A search was made among 10 crystals of two elements for a maximum zone-centre phonon frequency without LO shift of 615.47 cm⁻¹, within 20.00 cm⁻¹, with each candidate calculated in turn using PBEsol in the unnamed code.

For each candidate, the mean nearest-neighbour distance obtained in earlier calculations is listed in the table that follows.

```
candidate    structure  mean nearest-neighbour distance (Å)
SrGe4           I4/mmm                                2.776
BaAl2           P4/nmm                                2.975
MgBe3            P-6m2                                2.342
VRh3        Cu3Au type                                2.655
LaPt2      cubic Laves                                2.897
Si3C            P2_1/m                                2.012
Al4Pd             Ccce                                2.537
ZnO                R3m                                1.969
MgGa3       Cu3Au type                                2.926
Al2Ir            P-62m                                2.569
```

Among crystals of two elements, a larger mean nearest-neighbour distance had been found mostly to go with a lower maximum zone-centre phonon frequency without LO shift in earlier results. The search made use of this trend.

Starting with Si3C, the calculation gave 812.96 cm⁻¹. To lower the result, a candidate with a larger mean nearest-neighbour distance was selected, namely MgBe3 (2.342 Å). It gave 615.48 cm⁻¹. The value agreed with the target of 615.47 cm⁻¹, so this crystal was taken as the one sought.